MACE-MPA-0 calculations in MACE are used to find the biaxial strain in the (001) plane at which YClO (P4/nmm) has a mean nearest-neighbour distance of 2.4875 Å, to within 0.0020 Å. Calculations can be done at -1.5, 0, +1.5 and +3 % only.

Initial setting 0 % gives 2.4747 Å. Below target. To find the direction, a second run at +1.5 %: 2.4636 Å.

The last two points put the target near -1.7 % on a straight line. Run at -1.5 %, the nearest available, gives 2.4889 Å. That lies close enough to the target of 2.4875 Å, and the search stops here after three runs.